Calculations with SevenNet-l3i5 in SevenNet are used to find the biaxial strain in the (001) plane that brings the mean nearest-neighbour distance of Bi4AsBrO4 (C2/m) to 2.419 Å, within 0.001 Å. Calculations can be done at -3, -2, -1 and 0 % and at no other setting.

Starting at 0 %, the result is 2.423 Å. It is known that stretching a crystal usually moves its atoms apart. With the current value too high, the search continues at -1 %, which yields 2.419 Å. With this value the target of 2.419 Å is met, and no further run is needed.